Among 10 films that contain carbon, we seek one whose ionisation energy is 6.212 eV within 0.100 eV, calculating candidates one by one with r2SCAN in GPAW 26.7.0.

The table below lists the band gap of every candidate, taken from earlier calculations.

| candidate | crystal structure | film | band gap (eV) |
|---|---|---|---|
| BaMgC2O6(11-20) | R-3m | 5.0 Å | 4.7 |
| Si2GeSnC2(11-20) | P3m1 | 3.5 Å | 1.1 |
| TiSi3C4(11-20) | P3m1 | 7.8 Å | 1.0 |
| K2PtC2(11-20) | P-3m1 | 7.6 Å | 0.5 |
| LiBC(11-20) | P6_3/mmc | 5.5 Å | 1.1 |
| Si3C(11-20) | P3m1 | 8.4 Å | 0.3 |
| SiGe2C(11-20) | P3m1 | 3.5 Å | 0.2 |
| CaC2(010) | C2/c | 4.1 Å | 3.8 |
| Na2PtC2(11-20) | P-3m1 | 9.1 Å | 0.3 |
| SiC(110) | zinc blende | 12.3 Å, H-capped | 2.2 |

Within films that contain carbon, those with a larger band gap have mostly shown a higher ionisation energy in earlier results, and the selection follows this rule.

Si2GeSnC2(11-20) comes first and gives 5.218 eV. With the result below the target, the search moves to a larger band gap and takes SiC(110) (2.2 eV), which gives 5.241 eV. This is too low, so a crystal with a larger band gap is next: CaC2(010), with 3.8 eV. It gives 6.150 eV. This is the crystal that matches 6.212 eV, found after three runs.